Calculations with PBEsol in VASP 6.6.1 were used to find the biaxial strain in the (0001) plane that brought the mean nearest-neighbour distance of GaInSbP (P3m1) to 2.492 Å, within 0.001 Å. The runs were limited to -0.5, 0, +0.5 and +1 %. No other settings were possible.

The first run, at -0.5 %, gave 2.477 Å. Result too low. Because stretching a crystal usually moves its atoms apart, the search moved to 0 %, which returned 2.482 Å. A straight line through the last two runs reached the target at about +1.00 %. The nearest available setting was +1 %, which gave 2.492 Å. The result lay within the tolerance, so the search stopped there.

Runs, in the order made:

```
strain (%)  mean nearest-neighbour distance (Å)
-0.5                                      2.477
0                                         2.482
1                                         2.492
```